# Choosing the biaxial strain in the (010) plane to tune the in-plane stress of Nb2WMoS8 (Pmm2)

We searched for the biaxial strain in the (010) plane that brings the in-plane stress of Nb2WMoS8 (Pmm2) to -5.780 GPa within 0.500 GPa, using r2SCAN+D3(BJ) in the unnamed code. No setting other than -2, -1, +1 and +2 % can be run.

First result: -2.795 GPa, at -1 %. The value so far is too high. Since more stretching needs more tensile stress, the next setting is -2 %, which gives -5.760 GPa. That matches -5.780 GPa within tolerance, so the search stops here, after two runs.